## Looking through crystals of three elements for a target band gap

We look for a crystal among 10 crystals of three elements whose band gap is 4.29 eV, within 0.20 eV. The band gap is calculated with PBE, using CP2K 2026.2, for one candidate after the other. Before these calculations, the structures had been relaxed with another method, r2SCAN. Here are the candidates with their mean atomic mass, which is known in advance.

\begin{tabular}{lrr}
\hline
candidate & structure & mean atomic mass (u) \\
\hline
MgHgBi & P4/nmm & 145 \\
TiGeO4 & P6\_3mc & 31 \\
Zr3N2O3 & Cmc2\_1 & 44 \\
YAl5N6 & C2/m & 26 \\
NbWSi4 & I4\_1/amd & 65 \\
Ta3NbN4 & P3m1 & 86 \\
Y2Hf2O7 & Fd-3m & 59 \\
ScAlO3 & R-3c & 24 \\
CaMgF4 & P4/mmm & 23 \\
WMoN2 & P-6 & 77 \\
\hline
\end{tabular}

The choice of candidate is guided by earlier results for crystals of three elements, in which a higher mean atomic mass mostly came with a smaller band gap.

The search starts with MgHgBi, which gives 0.00 eV. Since the result is below the target, we look for a lower mean atomic mass. WMoN2, at 77 u, gives 0.00 eV. Too low. The next choice is CaMgF4, with a lower mean atomic mass of 23 u, and it yields 6.36 eV. The linear estimate from the last two results is a mean atomic mass of about 41 u. The closest remaining candidate is Zr3N2O3, with 44 u, and it yields 2.84 eV. From a linear estimate, a mean atomic mass of about 35 u should hit the target. Of the remaining crystals, TiGeO4 is closest at 31 u, and its result is 4.32 eV. That is close enough to 4.29 eV, and the search among the crystals is complete.